### Finding the pressure that gives SrMnSi2 (I4/mmm) a chosen maximum atomic spin moment

My aim was to find the pressure for which the maximum atomic spin moment of SrMnSi2 (I4/mmm) comes to 2.124 μB with an accuracy of 0.007 μB. I did this with PBE in VASP 6.6.1. I could only run the calculations at 0, 2, 4 and 8 GPa.

My first run, at 0 GPa, gave 2.203 μB. Since I had started at one end of the range and the result was too high, I could only move in one direction. I chose 2 GPa next, and it gave 2.148 μB. To go further in the same direction, I ran 8 GPa next and obtained 1.949 μB. Because the target fell between the values at 2 GPa and 8 GPa, I picked 4 GPa as a point in between, which gave 2.111 μB. My search ended without a suitable setting. The target of 2.124 μB falls between the results of 2 GPa and 4 GPa, and since these are neighbours, there is nothing in between to try. The closest result is 2.111 μB, for 4 GPa. Interpolating linearly, I would expect the target at about 3.3 GPa.

The table below lists all of my runs in the order I made them.

<table>
<tr><th>pressure (GPa)</th><th>max. spin moment of an atom (μB)</th></tr>
<tr><td>0</td><td>2.203</td></tr>
<tr><td>2</td><td>2.148</td></tr>
<tr><td>8</td><td>1.949</td></tr>
<tr><td>4</td><td>2.111</td></tr>
</table>